Screening crystals that contain tin for a chosen band gap

Among 10 crystals that contain tin, one with a band gap of 1.8 eV, within 0.1 eV, is sought. Candidates are calculated one at a time with r2SCAN in VASP 6.6.1. Earlier calculations supply the formation energy of the candidates, which the table below collects.

| candidate | formation energy (eV/atom) |
|---|---|
| Li2SnF6 (P-31m) | -3.01 |
| SnSiO4 (I4_1md) | -2.27 |
| ZnSnP2 (I-42d) | -0.27 |
| Ti6InSn (Pm-3) | -0.25 |
| Ba2SnPbS4 (P2_1) | -1.53 |
| Si3GeSn2C4 (R3m) | 0.43 |
| Sn2TeS (R-3m) | -0.32 |
| Si18GeSn (Cm) | 0.05 |
| Sn4Te3Se (P4/mmm) | -0.28 |
| CsSnIBr2 (Amm2) | -1.38 |

The choice is guided by earlier results for crystals that contain tin, in which the band gap is mostly smaller where the formation energy is higher. Starting with Sn2TeS, the result is 0.0 eV. Since the result is too low, Ba2SnPbS4 is taken next, with its lower formation energy of -1.53 eV/atom. It gives 1.8 eV. This crystal matches the target, and the search ends here.